At which biaxial strain in the (100) plane does the band gap of BaZr2PbO6 (Cm) reach 5.257 eV, within 0.001 eV? This is determined here through HSE06@PBE calculations in GPAW. Prior to these calculations, all structures were relaxed using PBEsol. The runs were restricted to -2.25, -1.5, -0.75 and 0 %, and no other settings can be evaluated.

Starting at −2.25 %, the value obtained is 5.259 eV. An extreme setting was used for the first run, and the resulting value exceeded the target. The remaining settings all lie on one side of it. Of these, −1.5 % came next and gave 5.257 eV. With this result inside the tolerance, the search stops.